Among 13 crystals that contain aluminium, you look for a formation energy of -1.559 eV/atom, with a tolerance of 0.060 eV/atom. The calculations run one by one in GPAW with r2SCAN. Here is the known mean atomic mass of each candidate.

| candidate | structure | mean atomic mass (u) |
|---|---|---|
| NbAlCo2 | P4/mmm | 59.4 |
| AlCu2Ag | F-43m | 65.5 |
| Al2TeO2 | I4/mmm | 42.7 |
| TiCrAlC | P-3m1 | 34.7 |
| Zr2TaAlW4 | P4/mmm | 140.7 |
| AlGa4SbAs4 | Cm | 72.7 |
| TaAl3 | I4/mmm | 65.5 |
| Al8In2Sb4AsP5 | Cm | 58.1 |
| Al9Ni | P-6m2 | 30.2 |
| Al6Sb5As | Cm | 70.5 |
| TiAlN2 | R-3m | 25.7 |
| V3MnAl2B4 | Cm | 30.5 |
| AlGaIn3Sb5 | Cm | 105.0 |

Earlier results for crystals that contain aluminium show that a higher mean atomic mass mostly goes with a higher formation energy. We use this to choose the next candidate.

For TiCrAlC, the first candidate, you obtain -0.431 eV/atom.

The value is too high. Next is TiAlN2, whose mean atomic mass of 25.7 u is lower, and the result is -1.542 eV/atom.

That matches the target of -1.559 eV/atom, and the search ends after two runs.